# Searching among crystals of space group P-6c2 for a target band gap on the k-point mesh

We search 12 crystals of space group P-6c2 for one with a band gap on the k-point mesh of 6.32 eV to within 0.20 eV. Candidates are calculated one after another using PBE+U in VASP 6.6.1. Zero stands for any gap under 0.1 eV. As a starting point, the table below gives the volume per atom of each candidate, taken from earlier calculations.

```
candidate  volume per atom (Å³)
RbMnHg3F9                  20.6
KBe3NiF9                   13.3
Gd5Pb3C                    27.3
RbCaV3O9                   19.0
KZn3FeF9                   18.3
KMnBe3F9                   14.1
KMnP3O9                    14.5
NaBe3NiF9                  12.4
EuSi4O9                    12.3
TaCr3TlO9                  16.9
KVSi3O9                    13.6
NaBe3FeF9                  12.6
```

Earlier results for crystals of space group P-6c2 show a tendency for the band gap on the k-point mesh to be smaller when the volume per atom is larger. This is used to guide the selection.

A first calculation for RbMnHg3F9 yields 0.80 eV. Because this is too low, the search moves to NaBe3NiF9, a crystal with a smaller volume per atom of 12.4 Å³. Its result is 6.28 eV. This crystal matches the target of 6.32 eV within the tolerance and is the one that was looked for.